# Exercise: finding a target effective hole mass among crystals that contain selenium

We search 13 crystals that contain selenium for an effective hole mass of 2.41 mₑ, with a tolerance of 0.03 mₑ, calculating one candidate at a time with optB88-vdW in SIESTA.

The table below lists the band gap of every candidate, taken from earlier calculations.

| candidate | structure | band gap (eV) |
|---|---|---|
| MgZn2Se2S | I-4m2 | 1.970 |
| Bi2SeS2 | P2/m | 0.320 |
| Ga2TeSe | Cm | 0.364 |
| MnCdSeS | Cm | 0.516 |
| Ga3InSe2S2 | P3m1 | 0.655 |
| Rb2Pt3Se4 | Fmmm | 0.815 |
| Pb2SeSO6 | Pm | 2.785 |
| GeSn3Se4 | Pm | 0.715 |
| LuAlGa2Se6 | R3 | 0.321 |
| Ge2SeS | Pmn2_1 | 1.023 |
| Zn4TeSe3 | R3m | 0.439 |
| Al2GeSe | I-42d | 1.253 |
| VCu3Se3S | R3m | 0.829 |

Previous work on crystals that contain selenium shows that a larger band gap mostly comes with a larger effective hole mass, which gives us a sensible order in which to try the candidates.

The search begins with Ga2TeSe, for which the result is 0.16 mₑ.

Too low. A larger band gap should help, so Pb2SeSO6 is next, with a band gap of 2.785 eV. It gives 2.41 mₑ.

That is within the tolerance, so the search ends here after two runs.